**Control of the density of CdTe (zinc blende) by way of the share of Te replaced by Se**

At which share of Te replaced by Se does the density of CdTe (zinc blende) reach 5.734 g/cm³, within 0.009 g/cm³? Calculations with PET-MAD-S 1.6+D3(BJ) in UPET are used to find out. Results can be obtained at 0, 25, 50, 75 and 100 %, but not at intermediate settings.

The search begins at 50 %, which gives 5.700 g/cm³. The result lies below the target. To learn which way to move, a second run is made at 0 %. It gives 5.774 g/cm³.

The last two runs, joined by a straight line, meet the target near 27 %. Of the available settings, 25 % is closest. It gives 5.736 g/cm³. The target was 5.734 g/cm³. This result is within the tolerance, so no further run is needed.